To locate the biaxial strain in the (100) plane at which Fe7Co (P2/m) attains a volume per atom of 11.939 Å³ within 0.020 Å³, we performed MEAM calculations in LAMMPS at several settings. Within the present set of calculations, the setting can take only the values -0.8, 0, +0.8 and +1.6 %, and values in between are not accessible.

We begin at 0 %, where the calculation yields 11.662 Å³. As the current result is too low and stretching a crystal usually gives it more volume, the search continues on the side this indicates, with +0.8 %. That run gives 11.796 Å³. A straight line through the last two runs reaches the target at about +1.65 %. The nearest available setting is +1.6 %, and there the calculation gives 11.934 Å³. With this value inside the tolerance, the search is complete after three runs.